For BP (wurtzite), the biaxial strain in the (11-20) plane is adjusted until the calculated density lies within 0.01 g/cm³ of 2.86 g/cm³. All runs use GFN1-xTB in tblite. Only the settings 0, +0.75, +1.5 and +2.25 % can be computed.

A first calculation at 0 % returns 2.90 g/cm³. Present result: too high. Relevant relation: stretching a crystal usually lowers its density. Next setting: +1.5 %. Result at +1.5 %: 2.82 g/cm³. A straight line through the two most recent runs puts the target at roughly +0.75 %. The next run uses +0.75 %, the closest possible setting, and yields 2.86 g/cm³. The deviation from 2.86 g/cm³ is within the tolerance. The search is complete after three runs.